The search covers 12 crystals that contain niobium for a bulk modulus of 131.9 GPa ± 6.0 GPa. Each candidate is calculated separately with PET-OMAD-S in UPET.

The formation energy of each candidate is known from earlier calculations and is listed below.

| candidate | structure | formation energy (eV/atom) |
|---|---|---|
| TaNbSb2 | P1 | -0.126 |
| TiNbMo2 | Imm2 | -0.135 |
| Nb3Mo | Fm-3m | -0.051 |
| TiNb3C4 | Pm-3m | -0.728 |
| MgHf2Nb | Pmm2 | 0.181 |
| Hf2NbC3 | I4/mmm | -0.910 |
| Ta3Nb | P4/mmm | 0.001 |
| Hf2TiNb3N6 | P3m1 | -1.559 |
| NbWC | Pmn2_1 | -0.353 |
| TaNb2P3 | C2 | -1.079 |
| NbRhGe | half-Heusler | -0.598 |
| Nb3CN2 | C2/m | -1.020 |

Among crystals that contain niobium, a higher formation energy has mostly gone with a lower bulk modulus in earlier results. The search uses this to choose candidates.

The search starts with MgHf2Nb: bulk modulus is 93.2 GPa.

TiNbMo2 follows, chosen for its lower formation energy of -0.135 eV/atom. Result: 183.1 GPa.

A straight line through the last two results puts the target at a formation energy of about 0.045 eV/atom. Closest among those left is Ta3Nb (0.001 eV/atom), which gives 168.2 GPa.

Search closed without a match after three runs. The results so far and the search rule indicate that the wanted crystal should have a formation energy between 0.001 eV/atom and 0.181 eV/atom. None of the untried candidates falls in that interval. Closest result: Ta3Nb, at 168.2 GPa.